Among 13 crystals of three elements, I am looking for one with a band gap of 2.82 eV, within 0.20 eV. I calculate the band gap one candidate at a time with PBE0@PBE in GPAW. The starting point was a set of structures relaxed earlier with PBE.

The following table lists the known mean atomic mass for each candidate.

```
candidate                  mean atomic mass (u)
W3MoO12 (P4)                              52.47
Zn2SO (P-4m2)                             44.70
SnPbO3 (cubic perovskite)                 74.78
YTeF (P4/nmm)                             78.50
TaNbN2 (C2)                               75.47
ZrHfO4 (Cmmm)                             55.62
GaAlAs2 (R3m)                             61.64
MgGeO3 (C2/c)                             28.99
Cd4Se3S (Cm)                              89.83
SrSnSe2 (R-3m)                            91.07
AuBS2 (I-42d)                             67.97
CdZnS2 (P3m1)                             60.48
Si3GeO8 (C2/m)                            23.74
```

I used a trend from earlier results for crystals of three elements. Those with a higher mean atomic mass mostly have a smaller band gap.

The first calculation, for MgGeO3, gives 5.45 eV. The value is above the target. I therefore chose GaAlAs2, with its higher mean atomic mass of 61.64 u, and got 1.98 eV. A straight line through the last two results puts the target at a mean atomic mass of about 53.74 u. Of the remaining candidates, W3MoO12 comes nearest (52.47 u), and it gives 2.69 eV. This is the crystal I was looking for, so the search ends after three runs.